## Selecting among single layers by their ionisation energy

The aim is to find, among 11 single layers, a crystal whose ionisation energy is 5.810 eV to within 0.100 eV. Candidates were calculated one after another using PW91 in GPAW 26.7.0. All calculations start from structures relaxed with PBEsol.

For each candidate, the band gap has already been calculated. These values are collected below.

```json
[
  {"candidate": "GeSnBi4Te8", "band gap (eV)": 0.641},
  {"candidate": "NaBiCl4", "band gap (eV)": 2.841},
  {"candidate": "Hf4TeSe3S4", "band gap (eV)": 0.374},
  {"candidate": "WMoS4", "band gap (eV)": 1.806},
  {"candidate": "SnSO4", "band gap (eV)": 4.410},
  {"candidate": "MgCdCl4", "band gap (eV)": 4.293},
  {"candidate": "SnO", "band gap (eV)": 3.069},
  {"candidate": "BiSbSe3", "band gap (eV)": 0.724},
  {"candidate": "BiSbTe3", "band gap (eV)": 0.844},
  {"candidate": "GeSnSeO3", "band gap (eV)": 2.024},
  {"candidate": "Mg2Cd2I5Cl3", "band gap (eV)": 2.157}
]
```

In earlier results for single layers, crystals with a larger band gap have mostly shown a higher ionisation energy. This observation is used to choose among the candidates.

The search begins with GeSnSeO3, which gives 6.734 eV. As the result exceeds the target, the search moves to a smaller band gap. The next candidate, BiSbTe3 (0.844 eV), yields 4.958 eV. Linear estimate from the last two results: a band gap of about 1.410 eV. The closest remaining candidate is WMoS4, at 1.806 eV. It gives 5.858 eV. This crystal meets the target within the tolerance and is the one sought.